**Adjusting share of Zr replaced by Hf to reach a specified density in ZrSiS (P4/nmm)**

Target: a density of 5.6 g/cm³ (tolerance 0.1 g/cm³) for ZrSiS (P4/nmm), to be reached by adjusting the share of Zr replaced by Hf. Method PET-OMat-S+D3(BJ), code UPET. No settings other than 0, 25, 50, 75 and 100 % can be run.

The first run, at 75 %, gives 7.4 g/cm³.
Too high. To find the direction, a second run follows at 50 %, giving 6.6 g/cm³.
A straight line through the last two runs reaches the target at about 19 %. The nearest available setting is 25 %, which gives 5.8 g/cm³.
Still short of the target in the same direction, so the next run is at 0 %. It gives 5.1 g/cm³.
No setting meets the tolerance. 0 % and 25 % are neighbours and bracket the target of 5.6 g/cm³, but neither result is close enough. The closest is 25 %, with 5.8 g/cm³. Linear interpolation between the two reaches 5.6 g/cm³ at about 18 %.